Matching a chosen minimum direct gap among crystals of space group P3m1 that contain bromine: a worked exercise

Exercise: search 10 crystals of space group P3m1 that contain bromine for a minimum direct gap of 3.252 eV. The tolerance is 0.100 eV. We calculate one candidate at a time with PBE+D3(BJ) in Quantum ESPRESSO 7.5.

The following table lists the mean atomic mass of each candidate, which is known beforehand.

```
candidate	mean atomic mass (u)
Pb2I3Br	145.83
Mg2BrCl3	39.14
Mg2IBr3	69.20
Ca2BrCl3	44.40
Sn2I3Br	116.34
CdIBr	106.40
MgIBr	77.04
Na2CuBr2Cl	50.80
Li2CuBr2Cl	45.45
Zn2BrCl3	52.84
```

Earlier results give us a guide for crystals of space group P3m1 that contain bromine. In them, the mean atomic mass and the minimum direct gap mostly move in opposite directions. So a higher mean atomic mass points to a smaller minimum direct gap.

The first candidate is Mg2BrCl3. Its minimum direct gap comes out as 4.613 eV. This is too high. So we choose a crystal with a higher mean atomic mass: Mg2IBr3, with 69.20 u. It gives 3.029 eV. That value is too low. A lower mean atomic mass should help, so we try Zn2BrCl3 (52.84 u). The result is 3.215 eV. The result agrees with the target 3.252 eV within the tolerance. The search ends with this crystal after three runs.